Runs with PBEsol in VASP search for the biaxial strain in the (001) plane that brings the density of Zr3HfO8 (P1) to 7.267 g/cm³, within 0.010 g/cm³. The available settings are -0.75, 0, +0.75 and +1.5 %, and nothing in between can be run.

Run one: 0 %, giving 7.202 g/cm³. The value so far is too low. Since stretching a crystal usually lowers its density, the next setting is -0.75 %. It gives 7.272 g/cm³. That is within the tolerance of the target, so the search ends. For exactly 7.267 g/cm³, interpolation between runs gives about -0.696 %.